## Strain along [11-20] under uniaxial stress as a route to a target volume per atom in ZnTe (wurtzite)

The question is at which strain along [11-20] under uniaxial stress the volume per atom of ZnTe (wurtzite) reaches 28.532 Å³, within 0.030 Å³. Calculations with AM05 in VASP answer it. Calculations are available only at -2, -1, 0, +1 and +2 %, so the answer must be chosen from these settings.

The first run, at 0 %, gives 28.263 Å³. It is known that stretching a crystal usually gives it more volume. The present value is too low, so the search moves to +2 % and obtains 28.519 Å³. This meets the target of 28.532 Å³ within the tolerance, and no further runs are needed.